# Finding the share of Te replaced by Se that gives TiSn3Te4S4 (R3m) a chosen mean nearest-neighbour distance

We want the mean nearest-neighbour distance of TiSn3Te4S4 (R3m) to come to 2.5543 Å, give or take 0.0040 Å, by changing the share of Te replaced by Se. Each run is a calculation with LDA in CP2K. Only the following settings are available for runs: 0, 25, 50, 75 and 100 %.

We begin at 100 % and obtain 2.5197 Å. An initial calculation at the limit of the range gave a value below the target. Only settings in one direction are therefore left, and 75 % follows with 2.5390 Å. The linear estimate from the last two runs is about 55 %. The nearest setting we can use is 50 %, and it yields 2.5547 Å. We have reached the target of 2.5543 Å within the tolerance, which ends the search.